## Finding a suitable estimated Vickers hardness among crystals that contain indium

Which of 8 crystals that contain indium has an estimated Vickers hardness of 3.5 GPa, to within 0.1 GPa? We calculate the estimated Vickers hardness for one candidate at a time, using PET-OMAD-S in UPET 0.3.1.

The table below lists the bulk modulus of each candidate, taken from earlier calculations.

| candidate | bulk modulus (GPa) |
|---|---|
| In6SbAs3P2 (Cm) | 53.9 |
| AlIn5AsP5 (P1) | 64.8 |
| GaIn4Sb5 (R3m) | 42.0 |
| Ga2In5Sb7 (R3m) | 42.3 |
| GaIn3P4 (P-43m) | 67.1 |
| In8AsP7 (Cm) | 56.2 |
| In3SbAs2 (P3m1) | 47.3 |
| Al2Ga2In4Sb3As5 (Cm) | 52.5 |

Earlier results for crystals that contain indium show that those with a higher bulk modulus mostly have a higher estimated Vickers hardness. We use this to guide our choice.

1. The first candidate is GaIn3P4. Its estimated Vickers hardness comes out as 4.9 GPa.
2. Since the value is too high, we look for a lower bulk modulus. In3SbAs2 has 47.3 GPa, and its result is 3.3 GPa.
3. Fitting a straight line to the last two results, we expect the target near a bulk modulus of 49.8 GPa. We try Al2Ga2In4Sb3As5, the nearest remaining candidate at 52.5 GPa, and get 3.9 GPa.

It is worth pausing to see why we stop here. The guiding rule, together with what we have calculated, tells us that bulk modulus ought to lie between 47.3 GPa and 52.5 GPa. When we check the remaining candidates, none of them does. The best result we obtained was for In3SbAs2, at 3.3 GPa, after three runs in all.